Our question: at what biaxial strain in the (010) plane does the mean nearest-neighbour distance of PdSi (Pnma) reach 2.452 Å, within 0.001 Å? We answer it with PET-OMAD-S calculations in UPET 0.3.1. Keep in mind that we cannot pick any setting we like. Runs exist for 0, +0.8, +1.6 and +2.4 % and nothing else.

We begin with a run at +2.4 %. It returns 2.457 Å. We are too high at the moment. Recall that stretching a crystal usually moves its atoms apart. This points us to +0.8 %, which gives 2.443 Å. Draw a straight line through the last two runs. It reaches the target at about +1.83 %. The nearest available setting is +1.6 %. It gives 2.452 Å. That meets the tolerance. No further runs are needed.